## A worked example: biaxial strain in the (0001) plane and the density of Si (P6_3/mmc)

Our question: at what biaxial strain in the (0001) plane does the density of Si (P6_3/mmc) reach 2.322 g/cm³, within 0.006 g/cm³? We answer it with r2SCAN calculations in VASP 6.6.1. We can only run the calculation at a fixed set of settings. These are 0, +1, +2 and +3 %.

First try: +2 %. This gives 2.241 g/cm³. We are too low at the moment. Recall that stretching a crystal usually lowers its density. This points us to +1 %, which gives 2.280 g/cm³.

A linear estimate gives about -0.1 %. We pick 0 %, the closest available setting. The run gives 2.318 g/cm³. That is within the tolerance, so the search ends.